Calculations with PET-OMAD-S in UPET are run on one candidate at a time to find which of 13 crystals that contain arsenic has a maximum zone-centre phonon frequency without LO shift of 210.59 cm⁻¹, within 7.00 cm⁻¹.

The candidates are listed below with their mean atomic mass, which is already known.

| candidate | structure | mean atomic mass (u) |
|---|---|---|
| GaIn3As3P | R3m | 83.7 |
| AlGaInAs3 | Imm2 | 72.7 |
| In4SbAs3 | P3m1 | 100.7 |
| BaPdAs | P-6m2 | 106.2 |
| Ga2In4As3P3 | P3m1 | 76.4 |
| Ga2In3Sb4As | R3m | 104.6 |
| Ga5InAs5N | P3m1 | 71.0 |
| Sc5GaAs6 | P4/mmm | 62.0 |
| In2AsP | R3m | 83.9 |
| Ga2AsP | I-42d | 61.3 |
| Ga5Sb4As | R3m | 91.1 |
| Al4As3P | P-43m | 45.5 |
| Ga3SbAs2 | P3m1 | 80.1 |

Earlier results suggest that, within crystals that contain arsenic, the maximum zone-centre phonon frequency without LO shift is mostly lower where the mean atomic mass is higher. This informs the next choice.

First comes Ga2In4As3P3. Its maximum zone-centre phonon frequency without LO shift is 349.85 cm⁻¹. Too high, so the search moves to a higher mean atomic mass and takes Ga2In3Sb4As, with 104.6 u. The result is 235.30 cm⁻¹. The last result is too high, so a crystal with a higher mean atomic mass comes next: BaPdAs, at 106.2 u. It gives 206.86 cm⁻¹. The search ends with this crystal, which meets the target after three runs.